Calculations with LDA in GPAW are used to find the strain along [100] under uniaxial stress at which Al2Ga2AsP3 (Pm) has a uniaxial stress of 2.4 GPa, within 0.3 GPa. Runs are possible only at the following settings: -1.6, -0.8, +0.8 and +1.6 %.

A value of 1.3 GPa results from the initial run at +0.8 %. The value obtained so far is too low. Since more stretching needs more tensile stress, +1.6 % was run next, and 2.6 GPa was obtained.

The tolerance is met, and the search is concluded after two runs. Interpolation between the runs places exactly 2.4 GPa at about +1.477 %.